At which biaxial strain in the (0001) plane the volume per atom of SiGe3 (P3m1) reaches 23.1 Å³, within 0.1 Å³, is determined below by a series of PBEsol calculations in GPAW 26.7.0. The available runs are restricted to the settings -1.2, 0, +1.2 and +2.4 %.

The initial run is made at 0 % and gives 22.2 Å³. As the current value is too low and stretching a crystal usually gives it more volume, the search moves to +1.2 %. The result there is 22.6 Å³. Drawing a straight line through the two most recent results gives about +2.7 % for the target. The run at +2.4 %, the nearest available setting, gives 23.0 Å³. This meets the target within the tolerance, and the search is concluded.

Listed in chronological order, the runs were as follows.

```
strain (%)  volume per atom (Å³)
0                           22.2
1.2                         22.6
2.4                         23.0
```